The task is to find the pressure at which the volume per atom of AlBAsN (R3m) reaches 12.216 Å³, within 0.020 Å³. This is determined by calculations with PBEsol in VASP. Runs are limited to 0, 2, 4 and 6 GPa.

Run 1 at 4 GPa gives 12.079 Å³. The last value is too low. Because pressure lowers the volume per atom, the search moves to 0 GPa. The result there is 12.383 Å³.

A linear estimate from the last two points puts the target near 2.2 GPa. The run at 2 GPa, the closest available setting, gives 12.226 Å³. This is within the tolerance, and the search ends.